Using PBEsol in CP2K, we calculate the maximum atomic spin moment of 8 crystals that contain manganese one at a time until one reaches 4.290 μB, within 0.080 μB. Before these calculations, we relax the crystal structures with r2SCAN.

From earlier calculations, each candidate has the following density of states near the Fermi level:

```
candidate	structure	DOS within 0.2 eV of the Fermi level (states/eV per atom)
MnPtBi	P4_2/mmc	0.48
MnRhAs	P-62m	0.66
Mn2As	P4/nmm	0.94
MnFe3Co2	P-3m1	0.73
MnFeNi3Pd3	Pmmm	0.65
Mn4GeTe5	R-3m	0.32
MnPtGe	P4_2/mmc	0.46
Mn2SiGe	P2_1	0.58
```

For crystals that contain manganese, earlier results link a higher density of states near the Fermi level to a smaller maximum atomic spin moment in most cases. We let this steer the search.

We begin the search with MnFe3Co2 and obtain 2.733 μB. Too low. A lower density of states near the Fermi level should help, so we try MnPtGe (0.46 states/eV per atom) and get 4.321 μB. This crystal meets the requirement, and we end the search.